For Ca3PbO (Pm-3m), the pressure is changed until the density comes to 5.12 g/cm³, within 0.02 g/cm³. Method: PBE. Program: SIESTA 5.4.2. Runs are available only at 0, 1, 2 and 3 GPa.

First run: 1 GPa, giving 5.00 g/cm³.

The value so far is too low. Since pressure raises the density, the next setting is 2 GPa. It gives 5.09 g/cm³.

Still short of the target, in the right direction. The next run is at 3 GPa, giving 5.17 g/cm³.

Neither 2 GPa nor 3 GPa gives a result within the tolerance, though 5.12 g/cm³ lies between the two. The best available is 2 GPa, which gives 5.09 g/cm³. Interpolating linearly gives about 2.4 GPa for the target.